Calculations with PBEsol in VASP 6.6.1 are made for one candidate at a time to find which of 13 crystals that contain potassium has a volume per atom of 12.96 Å³ to within 0.80 Å³.

Values of mean atomic mass, available for all candidates, are given in the following table.

```
candidate                 mean atomic mass (u)
K2InAgBr6 (Fm-3m)                        78.03
KMnCuN2 (P-4m2)                          37.12
KHgO (C2/m)                              85.23
KAgCl2 (P4/mmm)                          54.47
RbKMn2F6 (Fm-3m)                         34.84
K4BeSb2 (R-3m)                           58.42
KZr2BiO6 (Amm2)                          52.65
KAuS (Cmcm)                              89.38
RbKS (P4/nmm)                            52.21
K2TaSbO6 (P4/mmm)                        47.69
KCuF3 (cubic perovskite)                 31.93
K6Br4O (R-3c)                            51.84
CsKSnCl6 (P4/nmm)                        55.94
```

Among crystals that contain potassium, a higher mean atomic mass has mostly gone with a larger volume per atom in earlier results, and the search uses this to choose the next candidate. The search begins with KHgO, for which the result is 24.78 Å³. Since the result is above target, CsKSnCl6 is chosen for its lower mean atomic mass of 55.94 u. It gives 29.02 Å³. Against the rule of thumb, the result for CsKSnCl6 increased the distance to the target. Mean atomic mass does not account for everything, so further candidates are calculated. Since the result is above target, RbKMn2F6 is chosen for its lower mean atomic mass of 34.84 u. It gives 14.66 Å³. By a linear estimate the target corresponds to a mean atomic mass of about 32.34 u. The nearest remaining candidate, KCuF3 (31.93 u), gives 12.80 Å³. The search ends here with this crystal. Total: four runs.